We search 14 crystals that contain phosphorus for an effective hole mass of 0.285 mₑ, within 0.010 mₑ, running mBJ in VASP 6.6.1 for one candidate at a time. Before these calculations, the structures were relaxed with r2SCAN. Earlier calculations give the following values of band gap for the candidates:

```
candidate,band gap (eV)
Al2Ga2PN3 (Pm),1.04
Mg2GeSnAs3P (P1),1.65
Mg3P2 (P-3m1),1.90
Al12SbAs2P9 (Cm),1.63
ZnGeP2 (I-42d),1.91
RbCdP (P4/nmm),1.57
Mg2GeSnAsP3 (P1),2.12
Al4As3P (I-42m),2.12
AlIn3Sb2P2 (Cmm2),0.72
Al6Sb2As3P (Pm),1.41
In2AsP (Pm),1.00
In6SbAsP4 (Cm),0.88
In2SbP (P-4m2),0.43
B6AsP5 (Cm),1.89
```

We choose candidates with one rule in mind: in earlier results for crystals that contain phosphorus, those with a larger band gap mostly had a larger effective hole mass.

Candidate one: Al4As3P. Result: 0.336 mₑ.

The last value is too high. A smaller band gap points to ZnGeP2, at 1.91 eV, which gives 0.285 mₑ.

This crystal meets the target, and the search ends after two runs.